Among 10 crystals of space group P-4m2, the aim is one with a density of 6.210 g/cm³, give or take 0.040 g/cm³. The density is calculated with optPBE-vdW in VASP for one candidate after another. The mean atomic mass of every candidate is already known and is listed below.

```
candidate    mean atomic mass (u)
Ge3C                           57
CuInS2                         61
Ge3Sn                          84
Sc3AgAs2Te2                    81
In3AgAs2Te2                   107
SiGe3                          61
B2AsN                          28
InCuSe2                        84
AgBi3As2Te2                   142
Ga3AgAs2Te2                    90
```

A useful pattern holds for crystals of space group P-4m2 in earlier results: a higher mean atomic mass mostly comes with a higher density.

First up is InCuSe2, with a result of 5.392 g/cm³.

Since the value is below the target, AgBi3As2Te2 follows, its mean atomic mass of 142 u being higher. It returns 6.218 g/cm³.

This is the crystal the search was looking for, found after two runs.